Search among crystals of space group P6/mmm for a given density

Problem: which of 13 crystals of space group P6/mmm has a density of 4.3 g/cm³, within 0.2 g/cm³? The density is calculated with PBE in VASP, one candidate at a time. The candidates, with their known mean atomic mass:

```
candidate  mean atomic mass (u)
LiAl2                     20.30
Ca5O                      36.06
KH2Cl3                    24.58
TaAl2F                    63.48
Be3CdS2                   33.93
Ti4H                      38.50
Zr3S2                     67.56
Li4TaO                    37.45
Mg3Te                     50.13
Y3NbO                     75.12
BaB5                      31.90
NbFe2N3                   41.10
AlH3                       7.50
```

Within crystals of space group P6/mmm, earlier results show that candidates with a higher mean atomic mass mostly have a higher density. The next candidate is chosen accordingly.

1. For LiAl2, the first candidate, the calculated density is 1.9 g/cm³.
2. Too low. Next is a crystal with a higher mean atomic mass, namely NbFe2N3 (41.10 u), which gives 5.3 g/cm³.
3. The linear estimate from the last two results is a mean atomic mass of about 34.98 u. The closest remaining candidate is Be3CdS2, at 33.93 u, which gives 4.0 g/cm³.
4. A straight line through the last two results puts the target at a mean atomic mass of about 35.58 u. Of the remaining candidates, Ca5O comes nearest (36.06 u). It gives 1.4 g/cm³.
5. Against expectation, Ca5O moved the result away from the target. The mean atomic mass alone does not determine the outcome. The search goes on. Since the value is below the target, we move to a higher mean atomic mass and take Ti4H, whose mean atomic mass is 38.50 u. The result is 4.2 g/cm³.

The result is within the tolerance, so this is the crystal that was looked for.